Target: a transverse strain of −0.40 % for EuS (rock salt), within 0.04 %. Calculations with PET-OMat-S in UPET 0.3.1 search over strain along [111] under uniaxial stress. Only the settings -1.6, -0.8, +0.8 and +1.6 % are available for runs.

Starting at −0.8 % gives 0.20 %. The value so far is too high. Since a crystal that is stretched in one direction usually shrinks across it, the next run uses +1.6 %, which gives −0.42 %. That is close enough to −0.40 %, within tolerance, so no further run is made. By interpolation, about +1.523 % would give exactly −0.40 %.